Which of 15 films with (111) faces has a surface energy of 2.066 J/m², within 0.100 J/m²? We calculate the surface energy with PBEsol in Quantum ESPRESSO 7.5, one candidate at a time.

From earlier calculations, the candidates have the following mean nearest-neighbour distances:

| candidate | crystal structure | film | mean nearest-neighbour distance (Å) |
|---|---|---|---|
| Mo(111) | bcc | 4.5 Å | 2.4471 |
| Ge(111) | Pm-3m | 7.7 Å | 2.5654 |
| ZnPt3(111) | Cu3Au type | 8.9 Å | 2.7011 |
| Zr3Al(111) | Cu3Au type | 7.5 Å | 2.9762 |
| K(111) | bcc | 9.0 Å | 4.3769 |
| Fe3Ge(111) | Cu3Au type | 8.3 Å | 2.4872 |
| AlCo3(111) | Cu3Au type | 6.1 Å | 2.4550 |
| AlPt3(111) | Cu3Au type | 8.9 Å | 2.6845 |
| Ru(111) | fcc | 8.7 Å | 2.5849 |
| La3Mg(111) | Cu3Au type | 14.5 Å | 3.4617 |
| Co(111) | fcc | 12.0 Å | 2.4100 |
| Fe(111) | bcc | 14.6 Å | 2.3702 |
| TaCo3(111) | Cu3Au type | 4.1 Å | 2.4203 |
| Zr(111) | fcc | 10.3 Å | 3.0455 |
| Mg2Sn(111) | antifluorite | 11.7 Å | 2.8653 |

Earlier results on films with (111) faces guide the selection. Where the mean nearest-neighbour distance is larger, the surface energy is mostly lower. The first calculation treats TaCo3(111) and yields 3.022 J/m². The result exceeds the target. We move to a larger mean nearest-neighbour distance and pick Mg2Sn(111) (2.8653 Å), which gives 0.511 J/m². By a straight line through the last two results, the target lies near a mean nearest-neighbour distance of 2.5897 Å. Closest among those left is Ru(111) with 2.5849 Å, and it gives 2.840 J/m². A linear estimate points to a mean nearest-neighbour distance of roughly 2.6781 Å. The closest remaining candidate is AlPt3(111), with 2.6845 Å. It yields 1.981 J/m². The value falls within the tolerance, which makes this the crystal the search looks for.